In this example we wanted to know at which biaxial strain in the (0001) plane the density of CuScO2 (P6_3/mmc) reached 4.79 g/cm³, within 0.01 g/cm³. We answered this with PBEsol calculations in Quantum ESPRESSO. We could only run calculations at -3, -2, -1 and 0 %, so we limited the search to these settings.

We began with a run at 0 %, which gave 4.65 g/cm³. We were too low at this stage. Since stretching a crystal usually lowers its density, we moved to −2 %, on the side that should correct this. That run gave 4.79 g/cm³. That result fell within the tolerance of the target, and we ended the search after two runs.